The question addressed here is which share of Si replaced by Ge gives Zr4Pd3PtSi4 (Pm) a lattice parameter b of 3.95 Å, to within 0.01 Å. Runs are carried out with PBE in the unnamed code. It should be borne in mind that the workflow permits runs at 0, 25, 50, 75 and 100 % alone.

At 0 %, the starting point, the result is 3.91 Å. Next is 25 %, which gives 3.93 Å. It was chosen because the first run, at an extreme of the range, gave a value below the target, so only one side of the range was left to search.

The last two points, joined by a straight line, meet the target at around 50 %. Taking the nearest available setting, 50 %, the result is 3.95 Å. With this the target of 3.95 Å is met to within tolerance, and no further runs are needed.